Which of 14 films that contain iridium has a surface energy of 2.27 J/m², within 0.07 J/m²? The surface energy is calculated with PET-MAD-S 1.6 in UPET 0.3.1, one candidate at a time.

Previous calculations provide the mean nearest-neighbour distance for all candidates:

```
candidate         crystal structure    film  mean nearest-neighbour distance (Å)
AlIr(11-20)                    R-3m   5.6 Å                                 2.51
Mn3Ir(0001)                P6_3/mmc   5.9 Å                                 2.40
PdIrSi2(100)                 Pmn2_1   5.2 Å                                 2.35
PtIr(10-10)                    R-3m   5.5 Å                                 2.62
Rh2IrSn(100)                 I4/mmm   4.0 Å                                 2.63
Al2RhIr(110)                 P4/mmm   8.4 Å                                 2.54
RhIr3(100)                   I4/mmm   7.6 Å                                 2.64
IrW(001)                       Pmma   9.7 Å                                 2.70
Rb4AuIrC4(11-20)              P-3m1  11.0 Å                                 2.09
PtIrSiGe(100)                Pmn2_1   3.6 Å                                 2.37
ZnIr2Si2(0001)                P-3m1  11.0 Å                                 2.44
PtIrSi2(010)                 P2_1/m   5.4 Å                                 2.35
IrMo(001)                      Pmma   9.7 Å                                 2.67
ZnIrRuSn(110)                  P4mm   8.8 Å                                 2.62
```

In films that contain iridium, as earlier results show, the surface energy mostly rises with the mean nearest-neighbour distance: a larger mean nearest-neighbour distance goes with a higher surface energy. This guides the search.

First comes RhIr3(100), with a surface energy of 2.94 J/m².

Since the value is too high, AlIr(11-20) is chosen next for its smaller mean nearest-neighbour distance, 2.51 Å. It gives 2.31 J/m².

This crystal meets the target, which ends the search after two runs.